Here we're looking for the strain along [110] under uniaxial stress that gives TiCoSb (half-Heusler) a volume per atom of 17.14 Å³, within 0.02 Å³. The calculations are done with LAK in VASP 6.6.1. The runs are limited to -2.4, -1.2, 0, +1.2 and +2.4 %, with nothing in between.

Our first run is at +2.4 %, and it comes out at 17.54 Å³.
The value so far is too high, and we know that stretching a crystal usually gives it more volume. That points us to 0 %, which gives 17.33 Å³.
If you draw a straight line through the last two points, it reaches the target near −2.2 %. So we go to −2.4 %, the closest available, and get 17.14 Å³.
So we're within the tolerance, and that ends the search.